**A search over the shear strain between [0001] and [1-100] for a desired mean nearest-neighbour distance in ZrMoN2 (P3m1)**

The aim is to determine the shear strain between [0001] and [1-100] at which the mean nearest-neighbour distance of ZrMoN2 (P3m1) reaches 2.197 Å to within 0.001 Å. The question is addressed through calculations with PET-OMAD-S in UPET 0.3.1. Runs were possible at 0, +1.12, +2.25 and +3.38 % only, and the discussion below is confined to these settings.

The search begins at 0 %, where the result is 2.207 Å.

The value obtained at the extreme setting used first is too high. This leaves only the settings on one side to be examined, beginning with +1.12 %, for which the calculation gives 2.198 Å. The deviation from the target is within the tolerance. The search is accordingly complete after two runs.